Target: an elastic constant C12 of 83.8 GPa ± 3.0 GPa, sought among 11 crystals with the antifluorite structure. Each candidate is a separate PET-MAD-S 1.6 calculation in UPET. The candidates and their volumes per atom, as obtained in earlier calculations, are as follows:

```
candidate,volume per atom (Å³)
Cd2C,16.507
Zn2Sn,21.291
Mg2Si,21.137
In2Au,23.678
Mg2Ge,21.510
Al2Au,18.254
In2Pt,21.924
Zn2Pt,17.370
Ga2Pt,17.539
Zn2Ge,17.767
Li2Pb,23.822
```

Among crystals with the antifluorite structure, a larger volume per atom has mostly gone with a lower elastic constant C12 in earlier results. The search used this as a guide. The search begins with Ga2Pt, whose elastic constant C12 comes out at 101.6 GPa. Too high. Moving to a larger volume per atom, the search takes Al2Au, at 18.254 Å³, which returns 85.0 GPa. This crystal meets the target within the tolerance, and the search finished after two runs.